This section records a search among 12 films that contain selenium for one with an ionisation energy of 6.602 eV, within 0.060 eV. Each candidate was calculated in turn with HSE06 in VASP. The structures used here were relaxed beforehand with PBEsol.

The following table shows, for every candidate, the band gap known from earlier calculations.

```
candidate	crystal structure	film	band gap (eV)
PdPtSe4(010)	P2_1/c	11.8 Å	0.739
ZnHgSeS(11-20)	P3m1	4.0 Å	3.082
Zn3Hg2SeS4(010)	Imm2	5.9 Å	2.026
ZnHgTeSe(11-20)	P3m1	8.6 Å	1.922
Cd2HgSeS2(11-20)	P3m1	8.4 Å	2.125
ZnBe3Cd2Te3Se3(10-10)	P31m	12.2 Å	2.682
Ge4SnTe4Se(11-20)	R3m	8.4 Å	0.970
Sb4Te3Se3(010)	C2/m	8.3 Å	1.351
Hg3Te2Se(11-20)	P3m1	6.8 Å	1.380
Ti2SeO3(001)	–	9 Å, Se at the surface	2.725
Cd3TeSeS(11-20)	P3m1	8.7 Å	2.279
MgCdSe2(11-20)	R3m	8.5 Å	2.947
```

I relied on a trend seen in earlier results for films that contain selenium: where the band gap is larger, the ionisation energy is mostly higher as well.

1. My first calculation was for Cd3TeSeS(11-20). The result is 6.086 eV.
2. The result lies below the target, so the next candidate was MgCdSe2(11-20), with a larger band gap of 2.947 eV. Its result is 6.628 eV.

This crystal is the one I was looking for.